The task is to find the strain along [001] under uniaxial stress at which K2OsBr6 (Fm-3m) has a volume per atom of 29.717 Å³, within 0.020 Å³. The runs use PBEsol in VASP. The calculations can be done at -2, -1, 0, +1 and +2 % and at no other setting.

First run: +1 %, giving 29.624 Å³. Because stretching a crystal usually gives it more volume and the current value is too low, the next setting to try is +2 %. This yields 29.728 Å³.

The result is close enough to the target 29.717 Å³. No further run is needed. Exactly 29.717 Å³ lies at roughly +1.89 %, by interpolation between the runs.